**Screening crystals of two elements for a target minimum direct gap**

Goal: among 12 crystals of two elements, find one with a minimum direct gap of 5.926 eV within 0.200 eV. The minimum direct gap is computed with mBJ in VASP for one candidate after another. Before these calculations, all structures had been relaxed with PBE. The mean atomic mass of each candidate is known in advance, as listed here.

```
candidate    structure  mean atomic mass (u)
PbS           wurtzite                 119.6
GaP               R-3m                  50.3
ZrSe2         P4_2/nmc                  83.1
AlAs       zinc blende                  51.0
GeO2                Cc                  34.9
GaSb       zinc blende                  95.7
Si3Sn               P3                  50.7
Si3Ge5              Cm                  55.9
ZrO2          P4_2/nmc                  41.1
Ta2O5             Pmm2                  63.1
HfO2            rutile                  70.2
CdF2              Pnma                  50.1
```

Earlier results for crystals of two elements show that those with a higher mean atomic mass mostly have a smaller minimum direct gap. This relation guides the choice among the candidates. The first candidate is ZrO2, with a minimum direct gap of 5.033 eV. The value lies below the target, which points to a lower mean atomic mass. The next candidate is GeO2, with 34.9 u, and it yields 5.981 eV. GeO2 meets the target with 5.981 eV, after two runs.